We had 13 crystals that contain sodium and wanted one with a bulk modulus of 69.31 GPa, give or take 2.00 GPa. Each candidate took its own PET-MAD-S 1.6 calculation in UPET 0.3.1, one after the other. Here is the mean nearest-neighbour distance for each candidate, as known from earlier calculations.

```
candidate,structure,mean nearest-neighbour distance (Å)
Cs2NaScCl6,Fm-3m,2.7632
Na3Sc3Ag6AsP5,P3,2.6668
NaIn3,Cu3Au type,3.2872
Na2Li3F5,I4/mmm,1.9994
CsNaGeBr6,F-43m,2.6968
NaInS2,I-42d,2.5445
NaBr,rock salt,2.9748
NaAsNF,R3m,2.0861
Na2LiBr2Cl,P3m1,2.8028
Na3Li2F5,R-3m,2.1613
NaYCu5Ir5,Cmm2,2.5386
Na2Be2SbAs,P-6m2,2.5961
Na3ClF2,C2/m,2.3624
```

The choice was guided by earlier results for crystals that contain sodium, where those with a larger mean nearest-neighbour distance mostly had a lower bulk modulus. Our first calculation was for Na3ClF2 and gave a bulk modulus of 37.39 GPa. It was too low, so we went for a crystal with a smaller mean nearest-neighbour distance. That was NaAsNF, at 2.0861 Å, and it came out at 70.11 GPa. So this crystal was the one, and the search ended.